For Ge3C2 (Imm2), the question is which pressure gives a lattice parameter b of 2.96 Å, with a tolerance of 0.01 Å. The runs use rev-vdW-DF2 in Quantum ESPRESSO. Calculations are available only at 0, 4, 8 and 16 GPa.

A first run at 0 GPa yields 3.00 Å. So far the value is too high. It is known that pressure usually shortens the lattice parameters, and this points to 4 GPa as the next setting. The calculation there gives 2.96 Å. The result is within the tolerance, and with that the search is complete after two runs.